A target net spin moment per atom outside the frozen 4f shells among crystals of space group C2/m

We are looking among 13 crystals of space group C2/m for one with a net spin moment per atom outside the frozen 4f shells of 1.209 μB, give or take 0.050 μB. Each candidate is calculated separately with PBE in VASP.

For each candidate, the volume per atom is already known from earlier calculations, as listed here.

| candidate | volume per atom (Å³) |
|---|---|
| TbHoCoGe2 | 19.8 |
| Nd2Co19Si3 | 12.4 |
| Sm2Ga3Fe14C2 | 13.0 |
| Er2Ga3Fe14C2 | 12.6 |
| Er11Fe4P6 | 20.2 |
| Pr4V7Ge4Sn2 | 21.1 |
| Tm2V17B2 | 14.8 |
| Sm2Fe5Co12C | 12.7 |
| Nd2Fe13Co4B2 | 13.0 |
| Ho4InNi2Ge4 | 19.8 |
| Tb2CoGe2 | 20.1 |
| PrCr4Fe6Si2 | 13.1 |
| Er3NiSi3 | 19.2 |

Earlier results for crystals of space group C2/m show that those with a larger volume per atom mostly have a smaller net spin moment per atom outside the frozen 4f shells. We use this to choose the next candidate.

The first candidate is Ho4InNi2Ge4, and its net spin moment per atom outside the frozen 4f shells comes out as 0.000 μB.

Since that is too low, we choose Sm2Ga3Fe14C2, with a smaller volume per atom of 13.0 Å³, and obtain 1.233 μB.

That is close enough to 1.209 μB. This crystal is the answer, and the search took two runs.